## Screening point defects in crystals that contain ruthenium by substitution energy

Which of 13 point defects in crystals that contain ruthenium has a substitution energy of 1.13 eV, within 0.10 eV? We calculate the substitution energy with PBEsol in Quantum ESPRESSO, one candidate at a time.

We start from the change in volume per atom of each candidate, which earlier calculations have already provided:

| candidate | crystal structure | defect | change in volume (%) |
|---|---|---|---|
| Hf3Ru3As2P | P-6 | Si-doped, cell of 27 atoms | −0.54 |
| RuSi | P2_13 | Al-doped, cell of 32 atoms | 0.31 |
| HfIrRu2O8 | Immm | As-doped, cell of 24 atoms | 5.82 |
| NbRuO4 | Cmmm | Cl-doped, cell of 24 atoms | 2.80 |
| RuBiO3 | R3c | Sn-doped, cell of 30 atoms | −1.28 |
| TaAlRu2 | P4/mmm | Ag-doped, cell of 32 atoms | 0.97 |
| Al2CuRu | P4/mmm | Cd-doped, cell of 32 atoms | 1.56 |
| LaAl2Ru2B | P4/mmm | Pt-doped, cell of 24 atoms | 0.35 |
| Al4CoNiRu2 | R-3m | Mn-doped, cell of 32 atoms | −0.73 |
| AlRu2Mo | Heusler | Ta-doped, cell of 32 atoms | 0.40 |
| YRu2Si2 | I4/mmm | Sb-doped, cell of 25 atoms | 2.49 |
| Al3Ru2 | I4/mmm | Zn-doped, cell of 25 atoms | −0.18 |
| MgRuSn4 | I4/mcm | Fe-doped, cell of 24 atoms | −0.62 |

Among point defects in crystals that contain ruthenium, earlier results suggest that the substitution energy is mostly higher when the change in volume per atom is larger. The search makes use of this trend.

For Ag-doped TaAlRu2, the first candidate, the calculated substitution energy is 2.27 eV. Since the result is above the target, we look for a smaller change in volume per atom. Zn-doped Al3Ru2, at −0.18 %, gives 1.19 eV. This crystal is the one we were looking for, so the search ends after two runs.